**Lattice parameter b of ZnCdH2F2 (Cmmm) as a function of pressure**

Aim: to find the pressure at which the lattice parameter b of ZnCdH2F2 (Cmmm) reaches 7.2220 Å, within 0.0050 Å. Method: PBEsol calculations in VASP. The available settings are limited to 0, 5, 10 and 15 GPa, and each run uses one of these.

An initial run at 10 GPa returns 7.2502 Å.

At this stage the result is too high, and pressure usually shortens the lattice parameters. Setting 15 GPa is therefore run next. It gives 7.2208 Å.

With this result inside the tolerance, the search is concluded.

By interpolation between the runs, the setting for exactly 7.2220 Å is about 14.80 GPa.